# Finding the strain along [0001] under uniaxial stress that gives Al4Ga4AsP7 (P3m1) a set band gap

We want the strain along [0001] under uniaxial stress at which the band gap of Al4Ga4AsP7 (P3m1) reaches 1.207 eV, within 0.005 eV. PBE+D3(BJ) calculations in SIESTA 5.4.2 answer this. We take the structures as relaxed with PBEsol. We can run the calculation only at -1, -0.5, 0, +0.5 and +1 %.

We start at 0 %. The result is 1.182 eV. Too low. To find the direction we need a second point. At +0.5 % the result is 1.151 eV. We draw a straight line through the last two results. It hits the target near −0.40 %. We run at −0.5 %, the closest setting, and get 1.207 eV. We are within the tolerance now, and the search stops after three runs.